The question is at what biaxial strain in the (001) plane the density of Co3PdPt2O6 (C2/m) reaches 9.760 g/cm³, to within 0.040 g/cm³. It is answered by calculations with PET-OMat-S in UPET. Worth bearing in mind that runs are limited to -2.4, -1.2, 0, +1.2 and +2.4 %.

At +1.2 % the calculation returns 9.958 g/cm³.

Because stretching a crystal usually lowers its density, and the current value is too high, +2.4 % is the setting to try next. It gives 9.771 g/cm³. That is near enough to 9.760 g/cm³. Search finished after two runs.